Which of 14 films with (10-10) faces has a surface energy of 2.26 J/m², to within 0.10 J/m²? The surface energy is calculated with PBEsol in VASP, one candidate at a time. We begin with the mean nearest-neighbour distance of each candidate, known from previous calculations and set out below.

```
candidate        crystal structure    film  mean nearest-neighbour distance (Å)
Ti3CN2(10-10)                P-3m1   7.8 Å                                 1.97
NiPt(10-10)                   R-3m   5.4 Å                                 2.50
TaN(10-10)               NiAs type   5.0 Å                                 2.12
In3Ag2(10-10)                P-3m1   4.1 Å                                 2.86
GaSb(10-10)               wurtzite  11.2 Å                                 2.62
Hf3Sb2S3(10-10)              P-62m  12.5 Å                                 2.52
ZrHfN2(10-10)                 R-3m   3.7 Å                                 2.13
CoRh(10-10)              NiAs type   9.1 Å                                 2.48
PtTe2(10-10)             CdI2 type   3.5 Å                                 2.62
LuSc2N3(10-10)               P-3m1   8.4 Å                                 2.08
Sc2CO(10-10)                  R-3m   4.6 Å                                 2.07
AgCl(10-10)               wurtzite  10.9 Å                                 2.49
TiCoSi(10-10)                P-62m  20.6 Å                                 2.39
HfTiC2(10-10)                 R-3m   4.6 Å                                 2.07
```

Previous results for films with (10-10) faces suggest that a larger mean nearest-neighbour distance generally accompanies a lower surface energy. The choice of candidate is guided by this.

1. For the first candidate, Hf3Sb2S3(10-10), we obtain a surface energy of 1.26 J/m².
2. The target has not been reached, and so the next choice is TiCoSi(10-10), with a smaller mean nearest-neighbour distance (2.39 Å). This gives 3.10 J/m².
3. From a linear estimate, a mean nearest-neighbour distance of about 2.45 Å should hit the target. Of the remaining crystals, CoRh(10-10) is closest at 2.48 Å, and its result is 2.31 J/m².

This crystal is therefore the one we wanted, found after three runs.